Finding the biaxial strain in the (001) plane that gives KNiF3 (cubic perovskite) a target volume per atom

We look for the biaxial strain in the (001) plane at which KNiF3 (cubic perovskite) has a volume per atom of 13.156 Å³, within 0.020 Å³, and run r2SCAN calculations in VASP to find it. For this question, the data set offers runs at -0.75, 0, +0.75 and +1.5 % and nowhere else.

At 0 %, the first calculation yields 12.876 Å³. So far the result is too low. Because stretching a crystal usually gives it more volume, the next run uses +0.75 % and obtains 13.016 Å³. The last two runs, joined by a straight line, point to about +1.50 %. The closest available setting, +1.5 %, gives 13.155 Å³. The target, 13.156 Å³, is reached within the tolerance, and the search stops.